**Controlling the mean nearest-neighbour distance of Sb2SeSI2 (Pmn2_1) with the shear strain between [100] and [001]: a worked exercise**

Exercise: find the shear strain between [100] and [001] for which the mean nearest-neighbour distance of Sb2SeSI2 (Pmn2_1) equals 2.7629 Å to within 0.0008 Å. We use SevenNet-0+D3(BJ), as implemented in SevenNet. The calculations are limited to the settings 0, +1.8, +3.6 and +5.4 %.

A first calculation at +1.8 % yields 2.7653 Å. The result is above the target. To learn which way the value moves, we run at 0 %. This gives 2.7697 Å. We draw a straight line through the last two results. It meets the target near +2.8 %. We run at +3.6 %, the closest setting, and get 2.7614 Å. The settings +1.8 % and +3.6 % are neighbours. The target 2.7629 Å lies between their results. Neither result is within the tolerance, however. The closer of the two is +3.6 %, with 2.7614 Å. A straight line between the two results reaches the target at about +2.9 %.